To answer at which share of P replaced by N the mean nearest-neighbour distance of Ga2AsP (P3m1) reaches 2.21 Å within 0.01 Å, runs with PET-OMat-S in UPET are carried out. Only the settings 0, 33.3, 66.7 and 100 % were available for the runs.

A first run is made at 0 % and gives 2.42 Å. A value that is too high at an end of the range leaves just one direction to go. So the search moves to 33.3 %. This run gives 2.25 Å. Since the last step did not go far enough, 66.7 % comes next, giving 2.18 Å. Neither of the adjacent settings 33.3 % and 66.7 % meets the tolerance, although the target of 2.21 Å lies between their results. The closest result belongs to 66.7 %, with 2.18 Å. A linear estimate between the two puts the crossing at roughly 52 %.